Aim of this series: the biaxial strain in the (001) plane giving Mg3ZnO4 (P4/mmm) a minimum direct gap of 3.64 eV within 0.01 eV, found from runs with LDA in GPAW. The crystal structures had been relaxed with PBEsol before these calculations. We could run the calculations at -2.4, -1.6, -0.8 and 0 %, and at no other settings.

The first run, at 0 %, gave 3.53 eV. The first run had used a setting at one end of the range, and its result was too low. Only settings on one side were left, so −1.6 % came next. It gave 3.64 eV. The result lay within the tolerance, so the search stopped there.